At which biaxial strain in the (0001) plane does the in-plane stress of GaInAs2 (R3m) come to 2.2 GPa, within 0.2 GPa? We settle this by calculations with PBE in CP2K 2026.2. Calculations are available only at the following settings: -2, -1, +1 and +2 %.

A first calculation at −1 % yields −1.2 GPa. The value so far is too low. Since more stretching needs more tensile stress, the next setting to try is +1 %, which gives 1.1 GPa. The last two runs, joined by a straight line, suggest about +2.0 %. We therefore try +2 %, the nearest available setting, which gives 2.1 GPa. The result lies within the tolerance of the target value, so no further runs are needed.